Adjusting the biaxial strain in the plane normal to [001] to set the pressure of TaGe2 (fluorite)

To find the biaxial strain in the plane normal to [001] for which the pressure of TaGe2 (fluorite) equals -3.0 GPa within 0.4 GPa, we run a series of PBE calculations in the unnamed code. Runs can be carried out at -2.69, -2.38, -1.05 and +0.88 % but not in between or beyond these settings.

A first calculation at -2.69 % yields -6.4 GPa. With the first run already at an end of the range and its value too low, there was just one direction left to go. Moving that way to -1.05 % gave -3.0 GPa. This is close enough to the target of -3.0 GPa, within the tolerance, and the search ends after two runs.